The goal is the share of Sb replaced by As that brings the maximum zone-centre vibration frequency of AlGaIn2Sb4 (Pmm2) to 308.76 cm⁻¹, within 1.00 cm⁻¹. We calculate with LDA in VASP 6.6.1. For this question, the data set offers runs at 0, 25, 50 and 75 % and nowhere else.

A first run at 50 % returns 321.35 cm⁻¹.

That is too high, and one run does not show which way to go, so a second run follows at 25 %. It gives 308.07 cm⁻¹. With this result inside the tolerance, the search is complete.